At which biaxial strain in the (001) plane does the minimum optical phonon frequency of SiO2 (rutile) reach 213.1 cm⁻¹, within 0.5 cm⁻¹? We answer this with a series of PBEsol calculations in VASP. Runs were possible at -0.8, 0, +0.8 and +1.6 % and at no other settings, which limits the question to these points.

Starting at 0 %, the calculation returns 216.7 cm⁻¹.

This is too high, and a single run does not show which way to go, so a second run is made at +0.8 %. It gives 219.9 cm⁻¹.

A linear estimate from the last two runs points to about -0.90 %, so we run at -0.8 %, the closest available setting, and obtain 213.4 cm⁻¹.

This lies within the tolerance, so the search ends here.